### Selection from films with (010) faces by work function

Sought is the crystal among 9 films with (010) faces with a work function of 3.831 eV, within 0.060 eV. The work function is calculated one candidate at a time with PBE+D3(BJ) in CP2K 2026.2. The mean nearest-neighbour distance of each candidate is known from earlier calculations and is listed below.

```
candidate         crystal structure                    film  mean nearest-neighbour distance (Å)
Ba2SiGe(010)                      –  8 Å, Si at the surface                               2.9587
Al3Ag(010)                     C2/m                   7.4 Å                               2.7485
CuSn4(010)                     Ccce                   6.0 Å                               2.7537
Ba6SiGe3As2(010)                  –  8 Å, As at the surface                               2.9880
Te(010)                       Pm-3m                   9.1 Å                               3.1312
GaIn2Sb2P(010)                 Imm2                   6.7 Å                               2.6344
SiGeC(010)                     Imm2                   5.1 Å                               2.0190
Ba6SiGe3Pb2(010)                  –  8 Å, Pb at the surface                               3.0356
Ba6SiGe3Sb2(010)                  –  8 Å, Sb at the surface                               3.0284
```

In choosing among the candidates, use is made of the observation that, for films with (010) faces, a larger mean nearest-neighbour distance mostly goes with a smaller work function.

The search starts with Al3Ag(010), for which 4.220 eV is obtained.

Too high. A larger mean nearest-neighbour distance is chosen next, that of Ba2SiGe(010) (2.9587 Å), which yields 3.050 eV.

A straight line through the last two results puts the target at a mean nearest-neighbour distance of about 2.8184 Å. CuSn4(010) comes nearest among those left (2.7537 Å) and gives 3.864 eV.

With three runs made in total, this crystal is identified as the one sought.